## Finding the share of In replaced by Al at which InO (I4/mmm) reaches a target lattice parameter a

The lattice parameter a of InO (I4/mmm) depends on the share of In replaced by Al. Using rSCAN in VASP 6.6.1, we search for the setting that brings it to 3.923 Å, within 0.020 Å. Each run must use one of the following settings: 0, 25, 50, 75 and 100 %.

A first calculation is made at 25 %. The result is 3.788 Å. This lies below the target. A second run at 75 % is needed to establish the direction, and it gives 3.575 Å.

The value has moved the wrong way. Going to the other side, the run at 0 % gives 3.917 Å. The search ends here after three runs: 0 % gives 3.917 Å, which meets the target.